The task is to pick, from 14 crystals of space group Pm that contain phosphorus, one with a bulk modulus of 140.5 GPa, allowing 6.0 GPa either way. The bulk modulus of each candidate is calculated with MACE-MPA-0 in MACE 0.3.16, one at a time.

The table below lists the formation energy for each candidate, taken from earlier calculations.

\begin{tabular}{lr}
\hline
candidate & formation energy (eV/atom) \\
\hline
Al6As4PN & -0.531 \\
AlGa7Sb2P6 & -0.329 \\
Ga6As4PN & -0.279 \\
Mn3Co4WP4 & -0.613 \\
Ga5InAs3P3 & -0.356 \\
VCo4W3P4 & -0.558 \\
ZrHfIrP & -1.095 \\
InBAsP & 0.086 \\
Al4As3P & -0.516 \\
GaIn3Sb3P & -0.127 \\
Fe3Ir3AsP2 & -0.242 \\
Al2In2SbAs2P & -0.290 \\
In6As5P & -0.243 \\
In6As4PN & -0.126 \\
\hline
\end{tabular}

Among crystals of space group Pm that contain phosphorus, earlier results show that the bulk modulus is mostly lower when the formation energy is higher. This guided which candidate we tried.

The calculation for In6As4PN, the first candidate, gives 60.6 GPa. This is too low, so we next take a crystal with a lower formation energy: Al4As3P, whose formation energy is -0.516 eV/atom. It gives 86.3 GPa. That lies below the target, so we move to Mn3Co4WP4, which has a lower formation energy of -0.613 eV/atom. The calculation gives 142.0 GPa. The crystal Mn3Co4WP4 meets the target with 142.0 GPa, after three runs.